Which of these 10 crystals of space group P6_3/mmc has a Young's modulus of 1044.3 GPa, within 10.0 GPa? The Young's modulus is calculated with PET-MAD-S 1.6 in UPET 0.3.1, one candidate at a time.

Earlier calculations have already provided the mean nearest-neighbour distance for all candidates. They are:

```
candidate  mean nearest-neighbour distance (Å)
Cs2Te                                   3.8017
LaAl3C3                                 2.1354
Hf4SiC3                                 2.3347
C                                       1.5377
Zr4SiC3                                 2.3735
Li2MgPb                                 2.8543
AlInS3                                  2.4312
NaAgAs                                  2.8032
Ti4SiC3                                 2.1882
NaSiPb                                  3.0202
```

For crystals of space group P6_3/mmc, earlier results point to a rule: a larger mean nearest-neighbour distance usually means a lower Young's modulus. That guides the choice of candidates.

1. The first candidate is Zr4SiC3, with a Young's modulus of 263.5 GPa.
2. The result is below the target, so the next candidate should have a smaller mean nearest-neighbour distance. C, with 1.5377 Å, comes out at 1049.8 GPa.

This is the crystal the search was after, found after two runs.